### Finding the biaxial strain in the (001) plane at which TiAlAs (Fdd2) reaches a given volume per atom

The volume per atom of TiAlAs (Fdd2) should reach 16.5 Å³, within 0.1 Å³. The biaxial strain in the (001) plane needed for this is found from PET-MAD-S 1.6 calculations in UPET. Calculations are available only at the following settings: 0, +1.2, +2.4 and +3.6 %.

Starting at 0 %, the value comes out as 15.8 Å³. It is known that stretching a crystal usually gives it more volume. As the value is too low, the search moves to +1.2 % and obtains 16.2 Å³. The last two runs, joined by a straight line, meet the target at about +2.1 %. The run at +2.4 %, the nearest available, gives 16.5 Å³. The result meets the target of 16.5 Å³ within the tolerance, so no further run is needed. The search took three runs.